optB88-vdW calculations in SIESTA are used to find the biaxial strain in the (110) plane at which the in-plane stress of Ir (fcc) equals -21.961 GPa to within 2.000 GPa. Runs are available at -3, -1.5, +1.5 and +3 % and at no other settings.

The first run, at +1.5 %, gives 9.668 GPa. The value obtained so far is too high. Since more stretching needs more tensile stress, the next run uses -1.5 %, which gives -10.956 GPa. Fitting a straight line through the last two runs, we expect the target near -3.1 %. The closest setting available is -3 %, and there the result is -23.001 GPa. The result is close enough to the target of -21.961 GPa, and no further runs are needed.